### Screening films with (11-20) faces that contain sulfur for a given electron affinity

Among 9 films with (11-20) faces that contain sulfur, I looked for one with an electron affinity of 4.6 eV (within 0.1 eV), calculating candidates one by one with HSE06 in the unnamed plane-wave code. Before these calculations, the structures were relaxed with a different method, PBEsol.

The band gap of each candidate is known from earlier calculations and is listed below.

```
candidate           crystal structure                    film  band gap (eV)
Cd5TeSeS3(11-20)                  R3m                   8.5 Å           2.27
La2MgHfSO5(11-20)                   –  11 Å, S at the surface           4.23
CdPbSeS(11-20)                    R3m                   6.3 Å           2.36
MgZn4Se4S(11-20)                  R3m                   8.0 Å           3.22
ZnHgSeS(11-20)                   P3m1                   6.1 Å           2.51
Hg5Ge3Pb2S5(11-20)                  –  9 Å, Pb at the surface           0.89
Hg5Si2Ge3S5(11-20)                  –  9 Å, Si at the surface           0.87
CdHgTeS(11-20)                    R3m                   4.4 Å           2.37
Hg5Ge3Sn2S5(11-20)                  –  9 Å, Sn at the surface           0.88
```

Earlier results for films with (11-20) faces that contain sulfur show that those with a larger band gap mostly have a smaller electron affinity, and this is used to guide the choice of candidates.

1. For the first candidate, MgZn4Se4S(11-20), the electron affinity comes out as 3.3 eV.
2. Too low, so Hg5Ge3Sn2S5(11-20) was next, as its band gap of 0.88 eV is smaller. The result was 3.9 eV.
3. Since the result is below the target, I chose a crystal with a smaller band gap, namely Hg5Si2Ge3S5(11-20) (0.87 eV), which gave 4.6 eV.

The result agrees with 4.6 eV, which identifies this crystal as the one sought.